## Selection among crystals of space group R-3m by mean nearest-neighbour distance

Candidates are calculated one after another until one has a mean nearest-neighbour distance of 2.8656 Å, within 0.0300 Å. The pool holds 11 crystals of space group R-3m. The method is PBE in CP2K. Already known for all candidates is the mean atomic mass. It appears in the table.

<table>
<tr><th>candidate</th><th>mean atomic mass (u)</th></tr>
<tr><td>YAlN2</td><td>35.98</td></tr>
<tr><td>Sr2IN</td><td>79.04</td></tr>
<tr><td>YGaN2</td><td>46.66</td></tr>
<tr><td>YAl3N4</td><td>28.23</td></tr>
<tr><td>Sr2NCl</td><td>56.17</td></tr>
<tr><td>TiW4</td><td>156.65</td></tr>
<tr><td>YInN2</td><td>57.94</td></tr>
<tr><td>Ti5SiN8</td><td>27.11</td></tr>
<tr><td>ZnGeN2</td><td>41.51</td></tr>
<tr><td>Al4C3</td><td>20.57</td></tr>
<tr><td>CaMgO2</td><td>24.10</td></tr>
</table>

This search draws on earlier results for crystals of space group R-3m. In those, the mean nearest-neighbour distance was mostly larger when the mean atomic mass was higher. The next candidate is chosen accordingly.

Candidate one is YInN2. The calculated value is 2.4099 Å. The value is too low. The search moves to a higher mean atomic mass. For Sr2IN, with 79.04 u, the result is 2.8827 Å. This crystal is the one that was looked for.